### A search over the biaxial strain in the (0001) plane for a given mean nearest-neighbour distance of Zn3SeS2 (P3m1)

We wanted to find the biaxial strain in the (0001) plane at which the mean nearest-neighbour distance of Zn3SeS2 (P3m1) came to 2.336 Å, within 0.001 Å, and answered this with PBEsol calculations in GPAW 26.7.0. The available settings were -1, 0, +1 and +2 %, and no calculations were made between or beyond them.

The first run, at 0 %, gave 2.342 Å.
At this stage the value was too high. It is known that stretching a crystal usually moves its atoms apart. The search therefore continued with −1 %, and the result was 2.336 Å.
With the result inside the tolerance around the target of 2.336 Å, the search finished after two runs.